The question addressed here is what pressure gives AlIr (CsCl type) an elastic constant C44 of 148.8 GPa, to within 1.0 GPa. Each step is a calculation with PBEsol, carried out in Quantum ESPRESSO. The available settings are limited to 0, 2.5, 5 and 10 GPa.

Run 1 is at 0 GPa and gives 138.5 GPa.

An undershoot at the very first run, which used the outermost setting, leaves a single direction open. Moving one step in that direction, to 2.5 GPa, gives 143.9 GPa.

A straight line through the last two runs reaches the target at about 4.8 GPa. The nearest available setting is 5 GPa, which gives 149.2 GPa.

The value is accepted, being within the tolerance, and the search ends.